Tuning the minimum direct gap of GaP (zinc blende) through the shear strain between [001] and [110]

I looked for the shear strain between [001] and [110] at which GaP (zinc blende) has a minimum direct gap of 2.801 eV, within 0.010 eV. The runs used DD-r2SCANH in VASP. Before these runs, the structures were relaxed with a different method, r2SCAN. The calculations can only be done at 0, +1.5, +3 and +4.5 %, so those are the values to pick from.

First I tried 0 %. The result was 2.876 eV. The value from the first run was too high, and that run already used an extreme setting. So the search can only go one way. +3 % comes next and gives 2.704 eV. A straight line through the last two runs reaches the target at about +1.3 %. The nearest available setting is +1.5 %. It gave 2.804 eV. This lies within the tolerance of the target. The search took three runs.